Which biaxial strain in the (001) plane brings the density of AuO2 (Cmcm) to its target value

At what biaxial strain in the (001) plane does the density of AuO2 (Cmcm) come to 9.46 g/cm³, within 0.02 g/cm³? To answer this, we ran calculations with PBE+D3(BJ) in GPAW at a sequence of settings. Only the settings -1.5, 0, +1.5 and +3 % were available for runs, and no values between them have been computed.

We began at 0 % and obtained 9.30 g/cm³. The value obtained so far was too low, and since stretching a crystal usually lowers its density, the search moved to -1.5 %, which gave 9.47 g/cm³. Since this is within the tolerance, the search was complete. The runs suggest, by interpolation, that the precise value of 9.46 g/cm³ would be obtained at around -1.41 %.